Among 11 crystals of space group P-6m2, which one reaches a density of states near the Fermi level of 1.0 states/eV per atom, within 0.1 states/eV per atom? We calculate the density of states near the Fermi level with PBE in SIESTA, candidate by candidate. Structure relaxation was done separately, with r2SCAN. We already know the mean atomic mass of every candidate. It is listed below:

```
candidate  mean atomic mass (u)
Ta4WN5                     97.8
Pt6RhIr                   183.2
ZrTa4N5                    88.5
ZrMoN2                     53.8
Ta4VN5                     84.5
HfIn2CdO6                  61.7
In2CdSnO6                  55.7
TiTaRu2                   107.7
Ta4NbN5                    88.7
TiTaCu2                    89.0
In2CdGeO6                  51.1
```

Among crystals of space group P-6m2, a higher mean atomic mass mostly goes with a higher density of states near the Fermi level. Earlier results show this. It guides which candidate to try next.

The first candidate is In2CdSnO6. Its density of states near the Fermi level comes out as 0.1 states/eV per atom. Below the target, so we move to a higher mean atomic mass. TiTaRu2 (107.7 u) yields 0.9 states/eV per atom. This is the crystal we wanted. No further candidates are needed.